Target Debye temperature: candidates from crystals that contain platinum

Runs with PET-OMat-S in UPET are made on 9 crystals that contain platinum, one candidate at a time, to find one with a Debye temperature of 288.8 K to within 7.0 K. Below, for each candidate, is its mean atomic mass, which is known beforehand.

```
candidate            mean atomic mass (u)
Pd2Pt7 (P-31m)                        175
MnNiPt (P3m1)                         103
CaPtB2O6 (R-3)                         35
AlPtMo6 (Pm-3)                        100
NiPt6IrSi8 (Cm)                       103
Pt2NCl (P-4m2)                        110
MgNbPt2 (P4/mmm)                      127
Al4CoNiPt2 (P4/mmm)                    77
YGaPt (P-62m)                         118
```

Among crystals that contain platinum, a higher mean atomic mass has mostly gone with a lower Debye temperature in earlier results. The search uses this as a guide. The first candidate is Al4CoNiPt2, and its Debye temperature comes out as 359.1 K. Above target, hence a candidate with a higher mean atomic mass: Pt2NCl, with 110 u, giving 192.3 K. The last two results, joined by a straight line, point to a mean atomic mass of about 91 u. Running AlPtMo6 (100 u), the nearest remaining, gives 385.8 K. As the result is above the target, the next candidate should have a higher mean atomic mass. MnNiPt, at 103 u, comes out at 290.9 K. This crystal is the one sought, and the search ends.